## Which pressure gives GeSb2Te2Se2 (I-4m2) the density we want?

At which pressure does the density of GeSb2Te2Se2 (I-4m2) reach 6.122 g/cm³, to within 0.020 g/cm³? Calculations with r2SCAN in VASP can answer that. Runs are possible at 0, 1, 2 and 4 GPa, and at no other settings.

Starting at 0 GPa, the calculation gives 6.077 g/cm³. The result so far is too low, and physics points the way: pressure raises the density. Moving accordingly to 1 GPa gives 6.196 g/cm³. The search ends without a match. The settings 0 GPa and 1 GPa are neighbours, and the target of 6.122 g/cm³ lies between their results, yet neither comes within the tolerance. The closer of the two is 0 GPa, with 6.077 g/cm³, and a straight line between the two results reaches the target at about 0.4 GPa.